To find a crystal among 14 crystals that contain tellurium whose formation energy equals -0.5898 eV/atom within 0.0300 eV/atom, we calculated the formation energy candidate by candidate using PBEsol in VASP 6.6.1.

The known values of the mean atomic mass for the candidates are collected in the following table.

| candidate | structure | mean atomic mass (u) |
|---|---|---|
| CuSbTe2O8 | Pm | 47.4 |
| Ge5Te3Se2 | R-3m | 90.4 |
| CaAlInTe2S2 | C2 | 71.6 |
| OsSnTe | Pmn2_1 | 145.5 |
| KCuTe | P6_3/mmc | 76.7 |
| CaMgTe2Se8 | I-4 | 79.3 |
| Hg4TeS3 | P-43m | 128.3 |
| TeO2 | P4_32_12 | 53.2 |
| Mg3Zn3Te2Se4 | Cm | 70.0 |
| Mg3ZnTe4 | Cmmm | 81.1 |
| MgZnTe2 | P3m1 | 86.2 |
| TlHgTe | Pnma | 177.5 |
| Cd2HgTe2Se | Imm2 | 126.6 |
| Mg2Cd2TeSe3 | C2 | 79.7 |

Among crystals that contain tellurium, earlier results indicate that a higher mean atomic mass is mostly accompanied by a higher formation energy. This relation was used to select the next candidate. We began with TlHgTe, for which the calculation yields -0.1196 eV/atom. This is above the target, so we turned to a crystal with a lower mean atomic mass, namely Hg4TeS3 (128.3 u), which gives -0.1439 eV/atom. The value exceeds the target, and we therefore selected Mg2Cd2TeSe3, whose mean atomic mass of 79.7 u is lower. Its calculation gives -0.8059 eV/atom. A straight line through the last two results puts the target at a mean atomic mass of about 95.6 u. Of the candidates left, Ge5Te3Se2 comes nearest, with 90.4 u. It gives -0.1394 eV/atom. A straight line through the last two results puts the target at a mean atomic mass of about 83.2 u. Of those left, Mg3ZnTe4 comes nearest (81.1 u), and it gives -0.6338 eV/atom. The value falls short of the target, and we therefore selected MgZnTe2, whose mean atomic mass of 86.2 u is higher. Its calculation gives -0.5858 eV/atom. The crystal thus meets the target of -0.5898 eV/atom within the tolerance and is the one the search was aimed at.